Which of the crystals that contain bismuth has the wanted bulk modulus

Target: bulk modulus equal to 155.5 GPa within 6.0 GPa, among 12 crystals that contain bismuth. Method PBEsol, code VASP, one candidate per run.

The mean nearest-neighbour distance of each candidate is known from earlier calculations:

```
candidate     structure  mean nearest-neighbour distance (Å)
BiSbTe2S             Pm                                2.826
BaAuBi         P6_3/mmc                                3.090
TaSiBi           P4/nmm                                2.729
TaRuBi     half-Heusler                                2.699
LiBiCl6             R-3                                2.518
Sc2InBiN4        P4/mmm                                2.342
KCdBi            P4/nmm                                3.213
K2AuBi             Cmcm                                3.127
Sc2TiBiO6            R3                                2.038
AgBiPI              R3m                                2.796
CsBiS2             R-3m                                2.990
PtBi          CsCl type                                3.003
```

Among crystals that contain bismuth, a larger mean nearest-neighbour distance has mostly gone with a lower bulk modulus in earlier results, so the search uses that.

The first run, for BaAuBi, gives 45.3 GPa. Since the value is too low, a smaller mean nearest-neighbour distance is needed. LiBiCl6, with 2.518 Å, gives 15.0 GPa. Contrary to the rule of thumb, LiBiCl6 lands further from the target, so more than mean nearest-neighbour distance matters. Since the value is too low, a smaller mean nearest-neighbour distance is needed. Sc2TiBiO6, with 2.038 Å, gives 151.9 GPa. That is close enough to 155.5 GPa to be within the tolerance, so this crystal is the one sought.